At which biaxial strain in the (001) plane does the mean nearest-neighbour distance of InAu2Pd (P4/mmm) come to 2.8812 Å, within 0.0040 Å? This was determined from PBEsol calculations in VASP. Within this study, runs can be made at -3, -2, -1 and 0 % and at no other setting.

Our initial setting of -1 % gives 2.8511 Å. At this stage the result was too low. It is known that stretching a crystal usually moves its atoms apart, so 0 % was chosen next, giving 2.8799 Å. This lies within the tolerance, and the search for 2.8812 Å ended after two runs.